Setting the biaxial strain in the (010) plane to match a wanted density for Al3GaIn2As6 (Cm)

The question here is at which biaxial strain in the (010) plane the density of Al3GaIn2As6 (Cm) reaches 4.39 g/cm³, within 0.01 g/cm³. We answer it with PBE calculations in VASP 6.6.1. You can choose from -1, 0, +1 and +2 %. Other settings cannot be run.

At 0 %, the first calculation comes out at 4.52 g/cm³.

We know that stretching a crystal usually lowers its density. With the current value too high, the workflow steps to +2 % and obtains 4.39 g/cm³. The result falls within the tolerance, which completes the search.